Using UPET 0.3.1 with PET-OMat-S+D3(BJ), we search for the biaxial strain in the (0001) plane that gives Ga3InTe2Se2 (P3m1) a volume per atom of 27.95 Å³, accepting any result within 0.06 Å³ of this value. Only the settings -1, 0, +1 and +2 % are admissible in the runs, which means that the search proceeds over these values alone.

The search opens with a run at 0 %, which gives 28.30 Å³.

As the current result is too high and stretching a crystal usually gives it more volume, the search continues on the side this indicates, with -1 %. That run gives 27.94 Å³.

With this value inside the tolerance, the search is complete after two runs.

An interpolation between the calculated points indicates that the value would equal 27.95 Å³ at roughly -0.97 %.